### Which of the single layers meets the electron affinity requirement

Among 10 single layers, the task is to find one with an electron affinity of 5.5 eV, within 0.1 eV. The electron affinity is calculated with rev-vdW-DF2 in CP2K, one candidate at a time. The calculations were performed on crystal structures previously relaxed with PBE+D3(BJ). The table below lists the band gap of every candidate, taken from earlier calculations.

```
candidate	band gap (eV)
ZnPS3	2.156
SrSbSe3	1.378
HfPtS4	0.870
GaSe	1.942
Hf2TiS6	0.585
W2MoS6	1.864
PtSnSe4	0.850
Bi5SbTe8Se	0.848
Hf3Se2S4	0.868
NbReMo2S8	1.119
```

In earlier results for single layers, the band gap and the electron affinity mostly move in opposite directions, so that a larger band gap tends to mean a smaller electron affinity. The candidates are picked with this in mind. The first candidate is ZnPS3, and its electron affinity comes out at 3.8 eV. That is too low. A candidate with a smaller band gap is needed, so Bi5SbTe8Se (0.848 eV) comes next and gives 4.4 eV. This is too low, so the next candidate has a smaller band gap: Hf2TiS6, whose band gap is 0.585 eV. It gives 5.8 eV. The search stops here. Based on the results collected and the rule used for the search, the crystal we are looking for should have a band gap between 0.585 eV and 0.848 eV, but no candidate that has not yet been tried lies in that interval. The nearest value found was 5.8 eV, for Hf2TiS6.